# What biaxial strain in the (0001) plane gives Sn2SeS3 (R-3m) the in-plane stress we are after

Our target is an in-plane stress of 1.1 GPa for Sn2SeS3 (R-3m), within 0.2 GPa, and the setting to vary is the biaxial strain in the (0001) plane. Each run is a MACE-MPA-0 calculation in MACE. Only certain settings are open to the calculations here, namely -2.4, -1.2, +1.2 and +2.4 %.

We begin at -2.4 %, which yields -2.3 GPa. So far the value is too low. Since more stretching needs more tensile stress, the next setting to try is +1.2 %, which gives 1.0 GPa. Close enough to the target of 1.1 GPa, that result ends the search.